Goal: among 12 crystals that contain silicon, find one with a density of 9.98 g/cm³ within 0.20 g/cm³. The density is computed with PBE in VASP for one candidate after another. Known values of the mean atomic mass for all candidates:

| candidate | structure | mean atomic mass (u) |
|---|---|---|
| Si2N | P2/m | 23.39 |
| TiSiTe4 | F-43m | 97.73 |
| HfSi | Pnma | 103.29 |
| Mo5Si2 | P4/mmm | 76.56 |
| Si5Ge | Imm2 | 35.51 |
| ScSiP | I4/mmm | 34.67 |
| Si2Ge3 | P-3m1 | 54.81 |
| Si2I | P6_3/mmc | 61.02 |
| CoSi | Pmma | 43.51 |
| GaSi | Cmcm | 48.90 |
| Ca4Si3N | P1 | 32.32 |
| RuSi3 | P6_3/mmc | 46.33 |

Among crystals that contain silicon, a higher mean atomic mass has mostly gone with a higher density in earlier results, so I chose the next candidate on that basis. First run: Si2Ge3, giving 4.79 g/cm³. That is too low, so the next candidate should have a higher mean atomic mass. I chose HfSi, whose mean atomic mass is 103.29 u. It gives 10.00 g/cm³. That is within tolerance of the target, so this is the crystal the search was for.